At which biaxial strain in the (001) plane does the minimum direct gap of SiCO4 (P2) come to 6.133 eV, within 0.030 eV? Calculations with PBEsol+D3(BJ) in SIESTA 5.4.2 are used to answer this. All structures were relaxed with PBEsol before these calculations. Calculations are available only at the following settings: 0, +1.5, +3 and +4.5 %.

Run 1 is made at 0 % and gives 6.526 eV. The first run used the extreme setting at one end of the available range, and its value was already too high. Only settings on one side of it could therefore bring the value down, and the next run used +1.5 %, which gave 6.338 eV.

A linear estimate based on the last two runs points to about +3.1 %, and the nearest available setting, +3 %, yields 6.133 eV. This is within the tolerance, and the search was stopped after three runs.

The runs described above are given in the table below in chronological order.

\begin{tabular}{lr}
\hline
strain (\%) & minimum direct gap (eV) \\
\hline
0 & 6.526 \\
1.5 & 6.338 \\
3 & 6.133 \\
\hline
\end{tabular}